Question for this entry: which of the 14 crystals that contain antimony reaches a maximum zone-centre phonon frequency without LO shift of 417.26 cm⁻¹ (within 8.00 cm⁻¹)? Each candidate gets its own GFN1-xTB calculation in tblite.

I collected the mean nearest-neighbour distance of the candidates from earlier calculations:

| candidate | mean nearest-neighbour distance (Å) |
|---|---|
| Ga4SbAs2P (P-42m) | 2.50 |
| Ga4SbAsP2 (Amm2) | 2.48 |
| In4SbAsP2 (P-42m) | 2.62 |
| Al4SbAsP2 (Pmm2) | 2.40 |
| Ga4SbAs5 (Cm) | 2.49 |
| Al5GaSbP5 (Cm) | 2.40 |
| AlGa7Sb2As6 (Pm) | 2.49 |
| GaIn5SbP5 (Pmm2) | 2.56 |
| B5SbAsP3 (R3m) | 2.00 |
| Al4SbP3 (R3m) | 2.40 |
| Ga4SbAs2P (Cm) | 2.48 |
| In7SbAs2P4 (Cm) | 2.60 |
| Ga6SbAs5 (P3m1) | 2.51 |
| Ga4SbAsP2 (R3m) | 2.47 |

I go by a trend among crystals that contain antimony: a larger mean nearest-neighbour distance usually comes with a lower maximum zone-centre phonon frequency without LO shift. The first candidate is Ga6SbAs5, and its maximum zone-centre phonon frequency without LO shift comes out as 246.12 cm⁻¹. That falls short, so I went to a smaller mean nearest-neighbour distance with Al5GaSbP5 (2.40 Å): 418.81 cm⁻¹. Close enough to 417.26 cm⁻¹. This is the one.